**Finding a target substitution energy among hafnium-doped crystals**

Among 10 hafnium-doped crystals, we look for one that reaches a substitution energy of 1.820 eV, within 0.080 eV, calculating each candidate with PET-MAD-S 1.6 in UPET.

We know the distance to the site's neighbours of each candidate from earlier calculations, and the table shows these values.

\begin{tabular}{lrrr}
\hline
candidate & crystal structure & defect & mean distance to neighbours (Å) \\
\hline
CaMg2 & P6\_3/mmc & Hf-doped, cell of 36 atoms & 3.560 \\
Cs2TeI6 & Fm-3m & Hf-doped, cell of 36 atoms & 2.851 \\
YSc2InN4 & I-4m2 & Hf-doped, cell of 32 atoms & 2.248 \\
Ti2PtIrSi4 & Pm & Hf-doped, cell of 32 atoms & 2.659 \\
ScCo3B2 & P6/mmm & Hf-doped, cell of 36 atoms & 2.838 \\
TaMo & CsCl type & Hf-doped, cell of 32 atoms & 2.831 \\
La2Zn17 & R-3m & Hf-doped, cell of 38 atoms & 3.223 \\
YIr2Si2 & P4/nmm & Hf-doped, cell of 30 atoms & 3.131 \\
TiAs & P6\_3/mmc & Hf-doped, cell of 32 atoms & 2.649 \\
TiTa4Mo5 & P4/mmm & Hf-doped, cell of 40 atoms & 2.819 \\
\hline
\end{tabular}

Earlier results for hafnium-doped crystals guide the search. In these crystals, the substitution energy is mostly higher when the distance to the site's neighbours is larger.

1. Starting with Hf-doped TiAs, we find a substitution energy of -0.072 eV.
2. The result lies below the target. We therefore turn to Hf-doped YIr2Si2, whose distance to the site's neighbours of 3.131 Å is larger, and obtain 1.181 eV.
3. A linear estimate gives a distance to the site's neighbours of about 3.377 Å. Hf-doped La2Zn17 comes nearest among the remaining candidates, with 3.223 Å, and its result is 1.777 eV.

So the search ends here, with the crystal it looks for.